# Locating the biaxial strain in the (0001) plane that yields a desired band gap for GaInCu2O4 (P-3m1)

The aim is a band gap of 0.605 eV (tolerance 0.005 eV) for GaInCu2O4 (P-3m1), to be reached by varying the biaxial strain in the (0001) plane. Calculations use r2SCAN+rVV10 in VASP. Prior relaxation of the structures used PBE. No setting other than -2.4, -1.2, 0, +1.2 and +2.4 % can be sampled.

A first calculation at 0 % returns 0.593 eV. With the result below the target and only one point available, a run at +1.2 % tests the direction. It returns 0.553 eV. Since the value moved away from the target, the search turns to −1.2 %, which returns 0.620 eV. Neither −1.2 % nor 0 %, which are neighbours in the set of available settings, reaches the target of 0.605 eV within the tolerance, although their results lie on opposite sides of it. 0 % gives the closest value, 0.593 eV. A linear estimate places the target at roughly −0.5 %.

The complete sequence of runs is given in the table below.

```
strain (%)  band gap (eV)
0                   0.593
1.2                 0.553
−1.2                0.620
```